Using SCAN in VASP 6.6.1, we work through 11 crystals that contain sulfur, one at a time, in search of a minimum direct gap of 1.544 eV within 0.090 eV. Previous calculations already determine the formation energy for every candidate, which the table summarises.

| candidate | structure | formation energy (eV/atom) |
|---|---|---|
| Sr4Te3S | Pm-3m | -2.0193 |
| Ge2SeSO6 | Pm | -1.0845 |
| TaAu3Te2S2 | Cmm2 | -0.3838 |
| SnS2 | Fd-3m | -0.4686 |
| MgS | rock salt | -1.6952 |
| Sc2CdS4 | I-4 | -1.5578 |
| Zn2TeS | P3m1 | -0.6284 |
| PbS2 | I4/mcm | -0.3943 |
| Mg2TeS | P3m1 | -1.2643 |
| Ca4Te3S | Pm-3m | -1.9108 |
| Pb2TeS | P3m1 | -0.4466 |

Earlier results for crystals that contain sulfur show that those with a higher formation energy mostly have a smaller minimum direct gap. This guides the choice of candidates.

1. Our first calculation, for TaAu3Te2S2, gives a minimum direct gap of 1.259 eV.
2. The value falls short of the target, so we move to SnS2, whose formation energy of -0.4686 eV/atom is lower. It gives 1.575 eV.

The result matches the target within the tolerance, which identifies this crystal as the one sought.